Which of the films that contain selenium has the wanted surface energy

The aim is to find, among 10 films that contain selenium, one with a surface energy of 0.23 J/m², within 0.01 J/m². Candidates are calculated one at a time with AM05 in SIESTA 5.4.2. For the candidates, earlier calculations provide the mean nearest-neighbour distance listed here.

| candidate | crystal structure | film | mean nearest-neighbour distance (Å) |
|---|---|---|---|
| NaBiSeS(11-20) | R3m | 4.1 Å | 2.635 |
| SrMgTeSe(11-20) | R3m | 4.3 Å | 2.716 |
| Cd2SeS(11-20) | R3m | 8.4 Å | 2.531 |
| ZnCd2SeS2(11-20) | P3m1 | 8.3 Å | 2.420 |
| Cd3TeSeS(010) | Cm | 8.7 Å | 2.578 |
| MgZnSe2(10-10) | P6_3mc | 3.6 Å | 2.441 |
| CdHgTeSe(11-20) | R3m | 6.7 Å | 2.669 |
| Na4SeS(101) | P4/mmm | 7.7 Å | 2.842 |
| MgCd2HgSe4(010) | Cm | 10.7 Å | 2.609 |
| Zn5TeSe2S2(100) | I-4m2 | 4.0 Å | 2.357 |

In earlier results for films that contain selenium, crystals with a larger mean nearest-neighbour distance mostly show a lower surface energy, and the candidates are chosen accordingly.

The first candidate is MgCd2HgSe4(010), with a surface energy of 0.32 J/m². Too high. Next comes Na4SeS(101), whose mean nearest-neighbour distance is larger at 2.842 Å, and it gives 0.24 J/m². Here the result falls within the tolerance, identifying this crystal as the one looked for.